One candidate at a time, the band gap of 12 crystals of space group R3m is calculated with HSE06 in VASP until one lies within 0.09 eV of 0.95 eV. Relaxation of the crystal structures had been done beforehand with PBEsol.

Known in advance, the mean atomic mass of the candidates is shown below.

| candidate | mean atomic mass (u) |
|---|---|
| MgS | 28 |
| NaSbSeO | 60 |
| BaSr2TiCrO8 | 42 |
| Al5SbAs4 | 56 |
| Si3Sn | 51 |
| AlBAs2 | 47 |
| Cs2TiBr3Cl3 | 73 |
| Hg2SeS | 128 |
| Ge2SnN4 | 46 |
| Cd2TeS | 96 |
| AlGa3Sb4 | 90 |
| Al4GaSb2P3 | 51 |

For crystals of space group R3m, earlier results point to a link: a higher mean atomic mass usually comes with a smaller band gap. The search uses this as a guide. A first calculation, for Ge2SnN4, yields a band gap of 2.24 eV. With the result too high, Cs2TiBr3Cl3 is chosen for its higher mean atomic mass of 73 u. It yields 2.85 eV. This does not follow the rule of thumb: Cs2TiBr3Cl3 lies further from the target than before, so more than the mean atomic mass is involved. The search continues. Since the result is above the target, the next candidate has a higher mean atomic mass. The choice is Hg2SeS (128 u), which gives 0.00 eV. With the result too low, Cd2TeS is chosen for its lower mean atomic mass of 96 u. It yields 0.92 eV. Its value matches the target of 0.95 eV within the tolerance, so the search ends here.